Tuning the minimum direct gap of AlP (zinc blende) through the pressure

Here the task is to find which pressure gives AlP (zinc blende) a minimum direct gap of 4.109 eV, within 0.010 eV, and r2SCAN calculations in GPAW do the work. Now, runs can be done at 0, 1, 2 and 3 GPa, but not at any other setting.

We start at 0 GPa, which gives 3.890 eV. An extreme setting was tried first, and its value is too low. The search therefore moves to the remaining side, starting with 1 GPa, which yields 3.990 eV. Following a straight line through the last two results lands us near 2.2 GPa. Running at the closest setting, 2 GPa, we get 4.086 eV. Right direction, not enough distance, so we push on to 3 GPa, which gives 4.114 eV. That result is within the tolerance, and the search ends. Interpolated between the runs, the setting for exactly 4.109 eV would be about 2.82 GPa.